For SiGe (Pm), we search for the share of Ge replaced by Sn that gives a lattice parameter a of 7.16 Å, with a tolerance of 0.03 Å. The calculations use PBE in VASP. Calculations are limited to this set: 0, 25, 50, 75 and 100 %.

The first run, at 25 %, gives 7.02 Å. We are below the target and do not yet know which way to go, so we also run at 50 %. That gives 7.16 Å. The result lies within the tolerance, which completes the search.